This search looks for the biaxial strain in its plane that brings the minimum direct gap of GaTe (single layer) to 1.946 eV (tolerance 0.030 eV). Calculations use rSCAN in GPAW 26.7.0. The structures used here were relaxed with PBEsol first. The available settings are limited to -1, 0, +1 and +2 %, and the answer must be sought among these.

We started at 0 % and got 2.449 eV. Above target. A second run at +1 % should show the direction. It gives 2.197 eV. Going by a linear estimate, about +2.0 %. The nearest setting is +2 %, giving 1.962 eV. That is within the tolerance, so the search stops here after three runs.